The share of P replaced by N required for a given longitudinal speed of sound of Ga5AsP4 (Cm)

The aim is to establish the share of P replaced by N for which the longitudinal speed of sound of Ga5AsP4 (Cm) lies within 0.1 km/s of 6.5 km/s. To this end, runs at several settings were made with PET-MAD-S 1.6 in UPET 0.3.1. The available settings are restricted to 25, 50, 75 and 100 %, and no intermediate values can be computed.

The search begins at 75 %, where the value obtained is 6.2 km/s. The result lies below the target. To establish which way to move, a second run is made at 25 %, yielding 5.8 km/s. The preceding step led away from the target. At 100 %, on the other side, the value obtained is 6.6 km/s. The deviation from the target is within the tolerance, and the search ends here.